Setting the density of ZnCdO2 (P3m1) by adjusting the biaxial strain in the (0001) plane

Which biaxial strain in the (0001) plane brings the density of ZnCdO2 (P3m1) to 6.07 g/cm³, within 0.01 g/cm³? PBE calculations in SIESTA give the answer. We can run at -2.25, -1.5, -0.75 and 0 % only.

First run at 0 %: 5.97 g/cm³. The current result is too low. This points to -0.75 %, because stretching a crystal usually lowers its density, and the run at -0.75 % gives 6.02 g/cm³. A straight line through the two latest runs hits the target at about -1.50 %. At -1.5 %, the nearest available setting, the result is 6.07 g/cm³. The result is within tolerance, which ends the search after three runs.